**A target electron affinity among films that contain phosphorus**

The aim is an electron affinity of 5.03 eV (within 0.05 eV) among 11 films that contain phosphorus. PBE calculations in Quantum ESPRESSO treat one candidate at a time. The table below lists the band gap of each candidate, known from earlier calculations.

| candidate | crystal structure | film | band gap (eV) |
|---|---|---|---|
| ZnGeP2(110) | I-42d | 7.8 Å | 0.713 |
| GaP(110) | zinc blende | 15.6 Å | 1.174 |
| Al5As3P2(11-20) | R3m | 6.0 Å | 0.358 |
| Al2GaP3(11-20) | P3m1 | 5.8 Å | 0.506 |
| AlB2SbP2(11-20) | P3m1 | 7.2 Å | 0.353 |
| Ga3SbAsP(11-20) | P3m1 | 4.1 Å | 1.435 |
| BP(11-20) | wurtzite | 8.0 Å | 1.109 |
| Ca4AsPI2(010) | C2/m | 8.7 Å | 1.383 |
| Ga2SbP(100) | Pmn2_1 | 8.3 Å | 1.262 |
| AlGa2As2P(11-20) | P3m1 | 8.0 Å | 1.177 |
| MgSnP2(110) | I-42d | 8.4 Å | 1.125 |

Earlier results for films that contain phosphorus indicate that those with a larger band gap mostly have a smaller electron affinity, which is used to guide the search. The calculation for AlGa2As2P(11-20) comes first and returns 4.03 eV. Next is Al2GaP3(11-20), whose band gap of 0.506 eV is smaller. Its result is 5.08 eV. This identifies the crystal sought, which concludes the search.